Crystals that contain zinc: selection by effective electron mass

The task is to find which of 11 crystals that contain zinc has an effective electron mass of 0.247 mₑ, within 0.010 mₑ. Single-candidate runs with TASK in GPAW are used. The calculations used structures previously relaxed with PBE. For each candidate, the band gap from earlier calculations is as follows.

| candidate | structure | band gap (eV) |
|---|---|---|
| ZnSiN2 | R3m | 1.632 |
| ZnSnO3 | R3c | 2.430 |
| ZnBeO2 | I-42d | 4.029 |
| ZnHgS2 | P6_3mc | 1.548 |
| ZnBeSe2 | I-42d | 4.030 |
| ZnBe2Cd4HgSe8 | Cm | 1.788 |
| Zn3CdO4 | Cm | 1.543 |
| ZnHgSe2 | P6_3mc | 0.865 |
| ZnPbTeSe | R3m | 1.663 |
| Zn2CdSeS2 | P3m1 | 1.954 |
| ZnHgTeSe | R3m | 0.430 |

Earlier results for crystals that contain zinc show that those with a larger band gap mostly have a larger effective electron mass. This guides the choice of candidates.

Run 1: ZnBe2Cd4HgSe8, effective electron mass 0.190 mₑ. Since the result falls short of the target, the search turns to Zn2CdSeS2, whose band gap is larger, at 1.954 eV. Its result is 0.223 mₑ. Too low. Moving to a larger band gap, ZnSnO3 (2.430 eV) is calculated next and gives 0.248 mₑ. This crystal satisfies the tolerance for the target value 0.247 mₑ, which ends the search after three runs.